# Matching a target minimum direct gap within crystals with the rock-salt structure

Among 11 crystals with the rock-salt structure, we look for a minimum direct gap of 3.901 eV within 0.200 eV, running PBE calculations in Quantum ESPRESSO for one candidate at a time. Before these calculations, PBEsol relaxes all crystal structures. Below, we list the mean atomic mass of each candidate, available before the search.

```
candidate  mean atomic mass (u)
AlN                       20.49
LiCl                      21.20
BaO                       76.66
MgO                       20.15
CsCl                      84.18
PbS                      119.63
CaO                       28.04
SrTe                     107.61
PbTe                     167.40
GaN                       41.87
LuN                       94.49
```

The choice follows a trend from earlier results for crystals with the rock-salt structure: where the mean atomic mass is higher, the minimum direct gap is mostly smaller. First we calculate LuN and obtain 0.741 eV. Too low. We therefore turn to LiCl, whose mean atomic mass is lower at 21.20 u, and obtain 6.526 eV. By linear estimate from the last two results, the target lies near a mean atomic mass of 54.46 u. The closest remaining candidate, GaN at 41.87 u, gives 2.816 eV. The linear estimate through the last two points is a mean atomic mass of 35.82 u. The nearest candidate still open is CaO, with 28.04 u. The result is 4.025 eV. With this result the crystal matches 3.901 eV, and the search stops after four runs.